I search for the biaxial strain in its plane that brings the mean nearest-neighbour distance of W3TeS5 (single layer) to 2.452 Å ± 0.001 Å, calculating with PET-OMat-S in UPET 0.3.1. The settings I can compute are limited to -0.75, 0, +0.75 and +1.5 %.

Run one, at +1.5 %: 2.460 Å.

My current result is too high, and stretching a crystal usually moves its atoms apart. I therefore chose +0.75 % and obtained 2.456 Å.

A straight line through the last two runs reaches the target at about 0.00 %. The nearest available setting is 0 %, which gives 2.451 Å.

That is within the tolerance, so the search ends here.